The aim here is to find the biaxial strain in its plane at which the electron affinity of TeI (single layer) comes to 4.588 eV, within 0.004 eV. Each step is a PBEsol calculation run in VASP 6.6.1. Calculations are available only at -1.5, -0.75, 0, +0.75 and +1.5 %, so the answer has to be one of these settings.

The search opens with a run at 0 %, which gives 4.610 eV. Too high so far. Since one run alone does not show which way to go, a second one follows at +1.5 %, yielding 4.650 eV. A linear estimate based on the last two results gives about −0.83 %. The closest setting available is −0.75 %, and there the result is 4.590 eV. That is close enough to 4.588 eV, and the search stops after three runs.